**Search among crystals that contain tantalum for a target maximum zone-centre phonon frequency without LO shift**

The question is which of 11 crystals that contain tantalum has a maximum zone-centre phonon frequency without LO shift of 812 cm⁻¹, within 20 cm⁻¹. The maximum zone-centre phonon frequency without LO shift is calculated for one candidate at a time with r2SCAN in the unnamed code. For each candidate, the mean atomic mass is known beforehand. These values are listed here.

```
candidate	mean atomic mass (u)
K2TaBiO6 (Fm-3m)	56
Ta2CuRu (I4/mmm)	132
LaTaO4 (C2/c)	64
YTaC2 (R-3m)	73
Ta2Mo3 (R-3m)	130
GdTaO4 (P2/c)	67
HfTa3C4 (I4/mmm)	96
TaNbC2 (P4/nmm)	74
TaS (NiAs type)	107
RbTaO3 (Amm2)	63
TaNb3N4 (P-6m2)	64
```

The candidates were chosen with the help of a trend seen in earlier results for crystals that contain tantalum: where the mean atomic mass is higher, the maximum zone-centre phonon frequency without LO shift is mostly lower. For K2TaBiO6, the first candidate, a maximum zone-centre phonon frequency without LO shift of 839 cm⁻¹ is calculated. The result is above the target. LaTaO4, whose mean atomic mass is higher (64 u), is calculated next, and 803 cm⁻¹ is obtained. The target of 812 cm⁻¹ is met within the tolerance, so this crystal is the one that was looked for.